For 9 crystals of space group I-42d, the minimum direct gap is computed candidate by candidate with SCAN in VASP until one reaches 1.1 eV within 0.1 eV.

For each candidate, the volume per atom is available from earlier calculations and is given in the table below.

\begin{tabular}{lr}
\hline
candidate & volume per atom (Å³) \\
\hline
MgSiP2 & 20.69 \\
CdSiAs2 & 23.79 \\
BeSiN2 & 8.29 \\
MgSiAs2 & 23.26 \\
MgSiN2 & 10.49 \\
CaSiN2 & 11.97 \\
MgHgSe2 & 27.48 \\
SiGe2Sn & 24.64 \\
ZnGeP2 & 19.86 \\
\hline
\end{tabular}

For crystals of space group I-42d, a smaller minimum direct gap is mostly found together with a larger volume per atom, according to earlier results. Candidates are chosen accordingly. The search starts with CaSiN2: 4.7 eV. The next candidate, MgHgSe2, has a larger volume per atom of 27.48 Å³, chosen because the last result was too high. Its result is 1.1 eV. The crystal therefore matches the target of 1.1 eV within tolerance, after two runs.